**Searching crystals that contain selenium for a given effective hole mass**

I searched 13 crystals that contain selenium for an effective hole mass of 0.26 mₑ, with a tolerance of 0.03 mₑ, calculating one candidate at a time with LDA in SIESTA. For the structures I used PBE+D3(BJ) relaxations done in advance, with a different method from the one used here. I collected the band gap of the candidates from earlier calculations in this table:

<table>
<tr><th>candidate</th><th>structure</th><th>band gap (eV)</th></tr>
<tr><td>WMoTe2Se2</td><td>Pm</td><td>0.769</td></tr>
<tr><td>ZrTiSeS5</td><td>Pm</td><td>0.405</td></tr>
<tr><td>W2SeS3</td><td>P2/m</td><td>0.763</td></tr>
<tr><td>Sb4Se3SI4</td><td>Pm</td><td>1.182</td></tr>
<tr><td>WMoSe2S2</td><td>Pm</td><td>0.744</td></tr>
<tr><td>WMo3Se4S4</td><td>Cm</td><td>0.721</td></tr>
<tr><td>Mo3TeSe4S</td><td>Cm</td><td>0.672</td></tr>
<tr><td>ScAlTeSe2</td><td>R3m</td><td>0.513</td></tr>
<tr><td>GaInSe2</td><td>Pm</td><td>0.298</td></tr>
<tr><td>Ga2In2Se3S</td><td>Cm</td><td>0.417</td></tr>
<tr><td>ZnSnSe2</td><td>R3m</td><td>0.461</td></tr>
<tr><td>MgPbSeS</td><td>P3m1</td><td>0.325</td></tr>
<tr><td>Ga2SeS</td><td>P3m1</td><td>0.889</td></tr>
</table>

In earlier results for crystals that contain selenium, the ones with a larger band gap mostly had a larger effective hole mass, which is what I used here. For WMoTe2Se2, my first candidate, the effective hole mass is 1.10 mₑ. With the value too high, the next candidate is MgPbSeS, with a smaller band gap (0.325 eV). It yields 0.27 mₑ. So this is the crystal I was looking for.